Question: which of 17 crystals of space group C2/c that contain iron has a maximum atomic spin moment of 1.93 μB, within 0.10 μB? Maximum atomic spin moment was calculated one candidate at a time with PBE in VASP 6.6.1.

For reference, here is the volume per atom of every candidate, taken from earlier calculations:

| candidate | volume per atom (Å³) |
|---|---|
| Y2Fe3SiGe4 | 16.1 |
| VFeP8 | 15.4 |
| Mg3Ga7Fe2 | 17.1 |
| CsFeTe2 | 39.7 |
| CrFeSb8 | 27.1 |
| NbFe2As12 | 18.5 |
| CrFeAs2P6 | 16.2 |
| BaAl2Fe2 | 21.2 |
| Mg2Ga7Fe2Au | 17.6 |
| KFeSe2 | 27.7 |
| V2Fe3C2 | 9.5 |
| SrFe2Si9 | 16.2 |
| KFeTe2 | 33.7 |
| FeAs2P2 | 16.7 |
| RbFeTe2 | 36.3 |
| BaFeRhGe9 | 19.8 |
| Ca2LiFe2 | 22.6 |

In crystals of space group C2/c that contain iron, the volume per atom and maximum atomic spin moment have mostly moved together in earlier results: a larger volume per atom, a larger maximum atomic spin moment. That is used to pick the next candidate.

I started with SrFe2Si9. Result: 0.00 μB. That is below target. Next is CrFeSb8, with a larger volume per atom of 27.1 Å³. Result: 2.76 μB. From a straight-line estimate the target should lie at a volume per atom of about 23.8 Å³. Next is Ca2LiFe2 (22.6 Å³), giving 2.41 μB. The result is too high. BaFeRhGe9, whose volume per atom is 19.8 Å³ and so smaller, gives 0.59 μB. Fitting a line through the last two results gives a volume per atom of roughly 21.9 Å³. Of the remaining crystals, BaAl2Fe2 comes closest with 21.2 Å³, and gives 1.96 μB. That is close enough to 1.93 μB to be within the tolerance, so this crystal is the one sought.